Calculations with PBE+D3(BJ) in GPAW were used to find at which biaxial strain in the (001) plane the density of HfS3 (P2_1/m) came to 5.741 g/cm³, within 0.020 g/cm³. Runs were possible only at 0, +1.5, +3 and +4.5 %.

The search began at +3 %, which gave 5.506 g/cm³. At this point the result was too low. It is known that stretching a crystal usually lowers its density, so the search moved to +1.5 %. This gave 5.618 g/cm³. From the last two runs, a linear estimate placed the target near −0.1 %. The closest setting that could be used was 0 %, where the value was 5.737 g/cm³. Since this lay within the tolerance, the search was complete.